Finding the biaxial strain in the (110) plane at which Mg2SiSnAs4 (I-4) reaches a target volume per atom

Question: at which biaxial strain in the (110) plane does the volume per atom of Mg2SiSnAs4 (I-4) reach 24.6 Å³, within 0.1 Å³? Calculations with PBEsol in VASP answer it. Runs are possible only at -3, -2, -1 and 0 %.

The first run, at 0 %, gives 25.4 Å³. The value so far is too high. Since stretching a crystal usually gives it more volume, the next run uses -2 %. It gives 24.9 Å³. A straight line through the last two results puts the target at roughly -3.2 %. At -3 %, the nearest setting available, the value is 24.6 Å³. This lies within the tolerance, so the search ends after three runs.